I wanted to find, among 15 films with (11-20) faces that contain platinum, one with a surface energy of 2.081 J/m² give or take 0.040 J/m². Each candidate was calculated in turn with EAM in LAMMPS 22 Jul 2025. Here is the mean nearest-neighbour distance for each candidate, taken from earlier calculations:

| candidate | crystal structure | film | mean nearest-neighbour distance (Å) |
|---|---|---|---|
| Fe3CoNiPt(11-20) | P3m1 | 6.0 Å | 2.4158 |
| CoCuPt(11-20) | P3m1 | 4.0 Å | 2.5054 |
| Ni6Pt(11-20) | R-3m | 5.1 Å | 2.4663 |
| FeCoPt(11-20) | P3m1 | 4.0 Å | 2.4902 |
| Al2NiCuPt(11-20) | P3m1 | 4.1 Å | 2.5437 |
| Ni4PdPt2(11-20) | R3m | 6.6 Å | 2.5125 |
| Cu3AgPt(11-20) | R3m | 6.8 Å | 2.5416 |
| AgPt(11-20) | R-3m | 8.3 Å | 2.6553 |
| FeNiPt(11-20) | P3m1 | 5.3 Å | 2.4913 |
| Cu4Ag3Pt(11-20) | R3m | 5.4 Å | 2.5691 |
| PdPt(11-20) | R-3m | 9.8 Å | 2.6538 |
| Al3CuPt(11-20) | P3m1 | 4.2 Å | 2.5932 |
| CoNiPt(11-20) | P3m1 | 4.0 Å | 2.4920 |
| Co2Ni2Pt(11-20) | R3m | 7.7 Å | 2.4790 |
| AuPt(11-20) | WC type | 7.0 Å | 2.6622 |

In earlier results for films with (11-20) faces that contain platinum, the ones with a larger mean nearest-neighbour distance mostly had a lower surface energy, which is what I used here. First I calculated Co2Ni2Pt(11-20) and got 2.299 J/m². Since the value is too high, the next choice is Ni4PdPt2(11-20), whose mean nearest-neighbour distance is larger at 2.5125 Å. The result is 2.086 J/m². So this is the crystal I was looking for.